Target: an electron affinity of 3.39 eV, within 0.03 eV, among 11 films with (11-20) faces. Candidates are calculated sequentially with HSE06+D3(BJ) in VASP. The crystal structures were relaxed beforehand with PBEsol.

Each candidate's band gap has already been calculated. The values are summarised in the table below.

| candidate | crystal structure | film | band gap (eV) |
|---|---|---|---|
| CdHgTeSe(11-20) | R3m | 4.5 Å | 2.3 |
| GaInSb2(11-20) | R3m | 4.5 Å | 1.7 |
| InN(11-20) | wurtzite | 7.1 Å | 1.3 |
| ZnSe(11-20) | wurtzite | 11.9 Å | 3.1 |
| AlGaPN(11-20) | P3m1 | 3.5 Å | 3.6 |
| LiInTe2(11-20) | P3m1 | 9.0 Å | 1.9 |
| Al4C3(11-20) | R-3m | 8.3 Å | 1.7 |
| AlGa2InSb4(11-20) | P3m1 | 11.0 Å | 1.4 |
| Al2PN(11-20) | P3m1 | 6.9 Å | 2.4 |
| GaInAsP(11-20) | P3m1 | 8.1 Å | 2.1 |
| Ga3AlAs4(11-20) | P3m1 | 8.0 Å | 2.1 |

Earlier results for films with (11-20) faces show that those with a larger band gap mostly have a smaller electron affinity, and this guides the choice of the next candidate.

First, Al4C3(11-20) is calculated, giving 3.54 eV.

As the value exceeds the target, a crystal with a larger band gap is chosen next. This is LiInTe2(11-20), at 1.9 eV, and the result is 4.19 eV.

Unexpectedly, LiInTe2(11-20) moves the result away from the target, indicating that more than the band gap is at work. Further candidates are therefore calculated. Since the value is too high, ZnSe(11-20) is tried next because of its larger band gap of 3.1 eV. Its result is 3.33 eV.

The last result is short of the target, so the search moves to Al2PN(11-20), which has a smaller band gap (2.4 eV). It returns 3.37 eV.

At 3.37 eV, the value for Al2PN(11-20) is within tolerance, completing the search after four runs.